**Pressure as a control on the change in volume per atom of Cu2O (Pn-3m)**

Which pressure gives Cu2O (Pn-3m) a change in volume per atom of −10.11 %, within 0.40 %? We answer this with rigid-ion Morse calculations in LAMMPS. We treat the settings as a discrete list: 5, 10, 15 and 20 GPa. A run at any value outside this list is not possible.

We start with 10 GPa and obtain −6.80 %.
That is too high, and one run does not show which way to go, so we try 5 GPa. It gives −3.84 %.
The last two runs, joined by a straight line, put the target at about 15.6 GPa. We take 15 GPa as the nearest setting and find −9.20 %.
The last step goes the right way but not far enough, so we move on to 20 GPa. It gives −11.23 %.
The target, −10.11 %, lies between the results for 15 GPa and 20 GPa, but neither is within the tolerance. The closest is 15 GPa, with −9.20 %. A straight line between the two results reaches the target at about 17.2 GPa.